Selecting a crystal with a target formation energy from crystals that contain copper

The aim is to identify, among 11 crystals that contain copper, one with a formation energy of 0.120 eV/atom within 0.030 eV/atom, and to this end the candidates are calculated one at a time with PBEsol in GPAW 26.7.0. The mean atomic mass of each candidate is already known and is listed in the table below.

| candidate | mean atomic mass (u) |
|---|---|
| Al8Co3Ni2Cu3 (Pmm2) | 43.79 |
| BeCuS2 (P-4m2) | 34.17 |
| Zn2AlCuS4 (I-42m) | 43.69 |
| Cu6AsP3 (R-3m) | 54.91 |
| In2CuBiSe2 (I-4m2) | 110.02 |
| CuSn4As3 (P-6m2) | 95.39 |
| Mg3Cu3Sb4 (P-43m) | 75.06 |
| Al4CuRh (I422) | 45.73 |
| Cu3Pt2 (P-3m1) | 116.16 |
| NiCu4AgSn2 (Pm) | 82.27 |
| Cu6BiPS8 (F-43m) | 54.86 |

Among crystals that contain copper, a higher mean atomic mass has mostly gone together with a higher formation energy in earlier results, which provides a guide for the search. The search opens with BeCuS2, for which the formation energy comes to −0.617 eV/atom. Since this is too low, a crystal with a higher mean atomic mass is taken next: CuSn4As3, with a mean atomic mass of 95.39 u, which gives 0.129 eV/atom. This crystal is therefore the one that was sought, and the search ends here.